Calculations with rVV10 in Quantum ESPRESSO were used to find the share of B replaced by Al giving BN (P-6m2) a bulk modulus of 136.32 GPa, within 2.00 GPa. No runs were possible between or beyond the listed settings, which were 0, 16.7, 83.3 and 100 %.

At 100 %, the first run gave 93.91 GPa.
After the first run at an extreme setting gave a value that was too low, the search was limited to settings on one side. The result for 16.7 % was 126.10 GPa.
This moved toward the target without reaching it, so the search went further, to 0 %, which gave 137.37 GPa.
This was close enough to 136.32 GPa, and the search was closed after three runs.